Among 10 crystals that contain ruthenium, we seek one with a mean nearest-neighbour distance of 2.40 Å (within 0.02 Å). Candidates are calculated singly, with PW91 in SIESTA 5.4.2, until one meets this.

For each candidate we already know the mean atomic mass, as listed below.

```
candidate,structure,mean atomic mass (u)
CuRu2,CdI2 type,88.6
TaRu3,Cu3Au type,121.0
NiRu3Si8,Cmmm,48.9
TiRu,R-3m,74.5
Al2CoRu,I4/mmm,53.5
Co2RuSi6,Immm,43.0
AlRuSb2O6,C2/m,46.8
Al2NiRu,P4/mmm,53.4
AgIrRu2,C2/m,125.6
TaRu,R-3m,141.0
```

Earlier results for crystals that contain ruthenium show that those with a higher mean atomic mass mostly have a larger mean nearest-neighbour distance. This guides the choice of the next candidate.

The first candidate is Co2RuSi6, whose mean nearest-neighbour distance comes out as 2.35 Å. Since the value falls short of the target, the next candidate should have a higher mean atomic mass. This is Al2NiRu, at 53.4 u, which yields 2.56 Å. The last two results, taken on a straight line, point to a mean atomic mass of about 45.5 u. We therefore take AlRuSb2O6, whose mean atomic mass of 46.8 u is nearest, and obtain 1.98 Å. As the result lies below the target, the next choice is NiRu3Si8, with a higher mean atomic mass of 48.9 u. It gives 2.40 Å. Since this agrees with 2.40 Å, the crystal sought has been found, after four runs.